**Finding the biaxial strain in the (001) plane that gives YN (rock salt) a chosen strain normal to the plane**

We ask at which biaxial strain in the (001) plane the strain normal to the plane of YN (rock salt) reaches −0.37 % within 0.08 %, and answer this with PBEsol calculations in GPAW. We compute this quantity only at -1.6, -0.8, +0.8 and +1.6 %.

Starting at −0.8 %, we obtain a value of 0.38 %. So far the value is too high. The known trend that a crystal that is stretched in a plane usually gets thinner across it points toward +0.8 %, and the run there produces −0.37 %. This result lies within the tolerance, and the search ends.